At which biaxial strain in the (001) plane does the band gap of SiGeO4 (Cmmm) reach 2.795 eV, within 0.020 eV? Calculations with PBEsol in VASP answer this. Only the settings 0, +0.8, +1.6 and +2.4 % are available for a run, and the search stays within them.

The search begins at 0 %, which gives 3.040 eV.
The search starts at the end of the available range, but the value there is too high. As a result, every remaining candidate lies on one side, and +1.6 % comes next. It yields 2.843 eV.
Still not far enough, so the search moves further to +2.4 %, which gives 2.760 eV.
Between +1.6 % and +2.4 %, which sit next to each other among the settings, the result crosses 2.795 eV. Neither value lies within the tolerance, so the search ends without a match. +2.4 % gives the nearest result, 2.760 eV. Interpolating linearly, the target falls at about +2.06 %.